### Searching among crystals of space group R-3 for a given volume per atom

Here we search 10 crystals of space group R-3 for a volume per atom of 20.00 Å³, allowing 0.50 Å³ either way. Every calculation is a PBEsol run in VASP, made for one candidate before moving on. For every candidate the mean atomic mass is known beforehand, as listed here.

| candidate | mean atomic mass (u) |
|---|---|
| LaAlO3 | 42.78 |
| Li2NbSbSe6 | 70.24 |
| CaPbC2O6 | 36.73 |
| Li8VO6 | 13.50 |
| LiAsO3 | 25.97 |
| WMo6 | 108.51 |
| Ba2Zr2V3O12 | 42.21 |
| Li8TiO6 | 13.29 |
| LiW6Se8 | 116.12 |
| NaBiO3 | 55.99 |

Earlier results for crystals of space group R-3 show that those with a higher mean atomic mass mostly have a larger volume per atom. We use this to guide the choice.

We begin with Ba2Zr2V3O12, and its volume per atom is found to be 12.08 Å³. The target has not been reached, and so the next choice is WMo6, with a higher mean atomic mass (108.51 u). This gives 15.41 Å³. Since the value is too low, we choose LiW6Se8, with a higher mean atomic mass of 116.12 u, and obtain 19.76 Å³. This crystal is therefore the one we wanted, found after three runs.